The question here is what biaxial strain in the (010) plane brings the minimum direct gap of Cd4B3SbO10 (Cm) to 2.805 eV, to within 0.007 eV. Calculations with rev-vdW-DF2 in VASP answer it. These runs start from structures that PBE had already relaxed. The settings we could run are -3, -2, -1 and 0 %. Nothing in between was computed.

First run at 0 %: 2.664 eV.

First run: an extreme setting, and the value is too low. There is nothing further out in that direction, so the search moves the other way. -2 % gives 2.770 eV.

A linear estimate gives about -2.7 %. The closest available setting is -3 %, with 2.801 eV.

With 2.801 eV at -3 %, the target is met. The search took three runs in all.